Which of 12 crystals of space group P-6m2 that contain nitrogen has a longitudinal speed of sound of 7.960 km/s, within 0.100 km/s? The longitudinal speed of sound is calculated for one candidate at a time, with PET-OMat-S in UPET 0.3.1. Each candidate's mean atomic mass is known in advance:

\begin{tabular}{lr}
\hline
candidate & mean atomic mass (u) \\
\hline
TiIn2CoN4 & 49 \\
Nb5MoN6 & 54 \\
Ta3WN4 & 98 \\
Ta7NbN8 & 92 \\
TiZnIn2N4 & 50 \\
Nb2CrN3 & 47 \\
TaNb3N4 & 64 \\
V5MoN6 & 36 \\
Ta5MoN6 & 90 \\
V2CN & 32 \\
NbCrN2 & 43 \\
TiTa2CN2 & 75 \\
\hline
\end{tabular}

Known trend for crystals of space group P-6m2 that contain nitrogen: as mean atomic mass rises, longitudinal speed of sound mostly falls. The choice of candidates follows this.

TiZnIn2N4 is calculated first. It gives 5.740 km/s. That is too low. Next comes a crystal with a lower mean atomic mass: V2CN, at 32 u. It gives 8.436 km/s. By a straight line through the last two points, the target lies at a mean atomic mass of about 35 u. The next pick is V5MoN6 (36 u), which gives 9.921 km/s. The rule of thumb fails for V5MoN6. Other factors besides the mean atomic mass matter. The search continues. Since the result lies above the target, the next candidate should have a higher mean atomic mass. The crystal TiIn2CoN4, with 49 u, gives 5.389 km/s. Linear estimate: mean atomic mass about 42 u. Closest left: NbCrN2, at 43 u. Value: 8.100 km/s. Drawing a straight line through the last two results gives a mean atomic mass of about 43 u. Nb2CrN3, at 47 u, is the nearest candidate left. Its result is 7.986 km/s. This crystal fits. The search is complete after six runs.